The question for WBi2O6 (Aea2) is at which strain along [001] under uniaxial stress its density reaches 8.789 g/cm³, within 0.010 g/cm³. We answer it with SevenNet-0 calculations in SevenNet. The setup allows runs at -1.6, -0.8, 0, +0.8 and +1.6 % only, and nothing in between.

A first run at 0 % yields 8.870 g/cm³.
Our current value was too high. Physics helps here: stretching a crystal usually lowers its density. That fixes the side of the next setting, +1.6 %, and the run there gave 8.770 g/cm³.
We now know the target falls between 0 % and +1.6 %. The run at +0.8 %, inside that range, gives 8.820 g/cm³.
The target of 8.789 g/cm³ lies between the results for +0.8 % and +1.6 %, which are neighbouring settings, but neither result falls within the tolerance. The closest is +1.6 %, at 8.770 g/cm³. A straight line between the two results reaches the target at about +1.30 %.